For CuF2 (single layer), which biaxial strain in its plane gives a film height of 1.830 Å, to within 0.005 Å? Calculations with PBE+U+D3(BJ), run in GPAW 26.7.0, will tell us. The runs are restricted to 0, +1, +2 and +4 %, and no other settings can be used.

The first run, at 0 %, gives 1.939 Å. At the extreme setting the value is too high. With no setting further out to try, the search has to continue on the opposite side, and +2 % is the next candidate. Its result is 1.881 Å.

From a straight line through the two most recent points, the target lies near +3.8 %. At +4 %, the nearest available setting, the result is 1.831 Å. This result is close enough to the target, so no further runs are needed.